Among 9 crystals that contain nitrogen, which has a band gap of 4.753 eV, within 0.200 eV? To find out, we calculated the band gap of one candidate at a time with HSE03 in the unnamed code. We did not relax the structures again. They had already been relaxed with rVV10.

The mean atomic mass of every candidate is known in advance and is listed below.

```
candidate  structure  mean atomic mass (u)
Ga2PN          P-6m2                    46
AlB5N6         P-62m                    14
BN          P6_3/mmc                    12
Al2PN          P-6m2                    25
GaB3Sb2N2       Pmm2                    47
BSbN2           Amm2                    40
GaB3As2N2       Pmm2                    35
BN              Fmm2                    12
GaB3P2N2        Pmm2                    24
```

Earlier results for crystals that contain nitrogen show that those with a higher mean atomic mass mostly have a smaller band gap. We use this to guide the choice of candidates. The first candidate is GaB3As2N2, whose band gap comes out as 0.609 eV. Too low a value calls for a lower mean atomic mass. The next candidate is BN (P6_3/mmc), at 12 u, and it gives 4.652 eV. This crystal satisfies the target of 4.753 eV, which ends the search.